Search among crystals of space group Pm-3m for a given elastic constant C11

Goal: find which of 8 crystals of space group Pm-3m has an elastic constant C11 of 126 GPa, within 2 GPa. The elastic constant C11 is calculated for one candidate at a time with vdW-DF-cx in SIESTA 5.4.2. Volume per atom of each candidate, from earlier calculations:

```json
[
  {"candidate": "Sn", "volume per atom (Å³)": 28.891},
  {"candidate": "S", "volume per atom (Å³)": 17.062},
  {"candidate": "Sc3CdC", "volume per atom (Å³)": 18.438},
  {"candidate": "Ba3PbO", "volume per atom (Å³)": 32.190},
  {"candidate": "Ca3PbO", "volume per atom (Å³)": 22.334},
  {"candidate": "Si", "volume per atom (Å³)": 16.411},
  {"candidate": "Sr3PbO", "volume per atom (Å³)": 26.995},
  {"candidate": "MgSc3C", "volume per atom (Å³)": 19.259}
]
```

Among crystals of space group Pm-3m, a larger volume per atom has mostly gone with a lower elastic constant C11 in earlier results, so that guides which candidate to try.

Starting with Si: 208 GPa.

That is too high, so the next candidate should have a larger volume per atom: Sn, with 28.891 Å³, which gives 126 GPa.

This is the crystal sought, and the search ends.